Goal: find, among 9 films that contain titanium, one with an ionisation energy of 6.6 eV (±0.1 eV). Each candidate is calculated in turn with r2SCAN in the unnamed code.

Each candidate's mean nearest-neighbour distance, from earlier calculations:

```
candidate,crystal structure,film,mean nearest-neighbour distance (Å)
TiO2(001),rutile,8.8 Å,1.80
Li2TiF6(001),P4_2/mnm,18.1 Å,1.89
TiPtGe(110),half-Heusler,4.2 Å,2.46
TiSiO4(100),Cmmm,15.7 Å,1.79
TiAlBi2O6(11-20),R-3,11.1 Å,1.92
ZrTiO4(001),P2/c,12.7 Å,1.93
Sr2ZrTiO6(100),I4/m,5.7 Å,2.01
MgTiO3(11-20),R3c,10.1 Å,1.88
HfTiNi2Sn2(110),Pmn2_1,11.5 Å,2.52
```

Earlier results for films that contain titanium show that a larger mean nearest-neighbour distance mostly goes with a lower ionisation energy, which guides the choice here. First up: TiSiO4(100), giving 7.8 eV. Above the target. A larger mean nearest-neighbour distance is tried with Sr2ZrTiO6(100) (2.01 Å), which gives 5.7 eV. Joining the last two results by a straight line, the target falls at a mean nearest-neighbour distance of about 1.92 Å. Next is TiAlBi2O6(11-20), at 1.92 Å: 4.8 eV. TiAlBi2O6(11-20) breaks the rule of thumb and moves away from the target. The mean nearest-neighbour distance isn't everything. As the value fell short of the target, TiO2(001), whose mean nearest-neighbour distance is smaller at 1.80 Å, was calculated next and gave 6.6 eV. That is the one, so no further candidates need to be checked.